# Choice of a crystal with a prescribed maximum atomic spin moment from films with (001) faces

The question here is which of 9 films with (001) faces has a maximum atomic spin moment of 1.901 μB, within 0.100 μB. I calculated the maximum atomic spin moment for one candidate at a time with PW91 in SIESTA. The geometry of each crystal comes from a prior relaxation with PBEsol. The density of states near the Fermi level of each candidate is known from earlier calculations and is listed in the following table.

<table>
<tr><th>candidate</th><th>crystal structure</th><th>film</th><th>DOS within 0.2 eV of the Fermi level (states/eV per atom)</th></tr>
<tr><td>Mn3Fe2O5(001)</td><td>–</td><td>11 Å, Fe at the surface</td><td>0.8</td></tr>
<tr><td>FeGe(001)</td><td>P2_13</td><td>6.9 Å</td><td>0.8</td></tr>
<tr><td>Ni2Cu3(001)</td><td>C2/m</td><td>10.6 Å</td><td>0.9</td></tr>
<tr><td>Co(001)</td><td>fcc</td><td>5.2 Å</td><td>1.5</td></tr>
<tr><td>Mn3Co2O5(001)</td><td>–</td><td>11 Å, Co at the surface</td><td>0.6</td></tr>
<tr><td>FeB(001)</td><td>Pnma</td><td>9.9 Å</td><td>0.7</td></tr>
<tr><td>Mg2Mn3O5(001)</td><td>–</td><td>11 Å, Mg at the surface</td><td>0.3</td></tr>
<tr><td>MnO(001)</td><td>–</td><td>11 Å, Mn at the surface</td><td>0.3</td></tr>
<tr><td>Y4CrNi3(001)</td><td>–</td><td>11 Å, Cr at the surface</td><td>0.9</td></tr>
</table>

For films with (001) faces, earlier results indicate that the maximum atomic spin moment is mostly smaller where the density of states near the Fermi level is higher. I chose the candidates accordingly. A first calculation for Mg2Mn3O5(001) gave 4.424 μB. To bring the value down, I chose Y4CrNi3(001), whose density of states near the Fermi level is higher at 0.9 states/eV per atom. Its result was 4.209 μB. As the result was above the target, the next candidate needed a higher density of states near the Fermi level. Co(001), with 1.5 states/eV per atom, gave 1.852 μB. With this result inside the tolerance, this crystal is the one sought, found after three runs.